## Search for the biaxial strain in the (0001) plane that gives SiC (P6_3mc) the wanted maximum zone-centre phonon frequency without LO shift

The aim is to find the biaxial strain in the (0001) plane at which SiC (P6_3mc) has a maximum zone-centre phonon frequency without LO shift of 953 cm⁻¹ (within 2 cm⁻¹), using PBEsol calculations carried out with Quantum ESPRESSO 7.5. At -3.6, -2.4, -1.2 and 0 %, and at no other setting, runs could be performed.

At 0 %, the initial value is 910 cm⁻¹. Here the opening run sat at a limit of the range and came out too low. The search therefore turns to the remaining side, where −1.2 % gives 923 cm⁻¹.

From a straight line through the two most recent results, the target should be met at roughly −4.0 %. At −3.6 %, the nearest available setting, the result is 953 cm⁻¹. That is close enough to 953 cm⁻¹, and the search concludes after three runs.